**Search over biaxial strain in the (110) plane for a chosen density of states near the Fermi level of NdCd (CsCl type)**

This search sought the biaxial strain in the (110) plane giving NdCd (CsCl type) a density of states near the Fermi level of 8.031 states/eV per atom, within 0.020 states/eV per atom. All runs used PBEsol with FLEUR. Runs were possible only at -1, 0, +1 and +2 %.

At -1 %, the first run gave 7.799 states/eV per atom.

Run 1, at the end of the range, fell short of the target. The search therefore continued on the one remaining side with +1 %, which gave 8.020 states/eV per atom.

The tolerance was met at this point, and the search for 8.031 states/eV per atom was complete.